The question addressed here is at which strain along [100] under uniaxial stress the volume per atom of MnFeCoNi (Pmm2) reaches 10.505 Å³, within 0.007 Å³, and it is answered by PBEsol calculations in VASP. Calculations are available only at -0.8, 0, +0.8 and +1.6 %, so the answer can be given only in terms of these settings.

The first run, at 0 %, gives 10.556 Å³. The present value is too high. Given that stretching a crystal usually gives it more volume, the appropriate step is towards -0.8 %, and the run at that setting returned 10.507 Å³. This falls within the tolerance around the target of 10.505 Å³, so the search closes after two runs.